The target is a density of 8.8 g/cm³, within 0.3 g/cm³. There are 12 crystals that contain nickel to choose from. Each is calculated in turn with TPSS in VASP.

The table below gives the mean atomic mass of each candidate, which is already known.

| candidate | structure | mean atomic mass (u) |
|---|---|---|
| CoNiSi2 | Pmm2 | 43 |
| Al2NiRu | Cmmm | 53 |
| MnNi2Sn | Heusler | 73 |
| TiCoNiIr | Pmmm | 89 |
| Ni2SeS | R-3m | 57 |
| FeNi | P4/mmm | 57 |
| Al2NiRu | I4/mmm | 53 |
| CoNi2PtSi4 | Pm | 60 |
| TiNi3 | Cu3Au type | 56 |
| CoNi4PdPt2 | Pmmm | 99 |
| Ni3Pt | Cu3Au type | 93 |
| NiPd3Si2Ge2 | Pm | 72 |

For crystals that contain nickel, earlier results link the mean atomic mass and the density. A higher mean atomic mass mostly means a higher density. The choice of candidates follows this rule.

We start with Ni3Pt, which gives 13.0 g/cm³. The result is above the target. The next choice is CoNi2PtSi4, with a lower mean atomic mass of 60 u. It gives 8.0 g/cm³. This is under the target. Next is NiPd3Si2Ge2, with a higher mean atomic mass of 72 u. The result is 8.1 g/cm³. Too low. A crystal with a higher mean atomic mass is next. MnNi2Sn has 73 u and gives 9.0 g/cm³. The result is close enough to the target of 8.8 g/cm³. This crystal is the answer, found after four runs.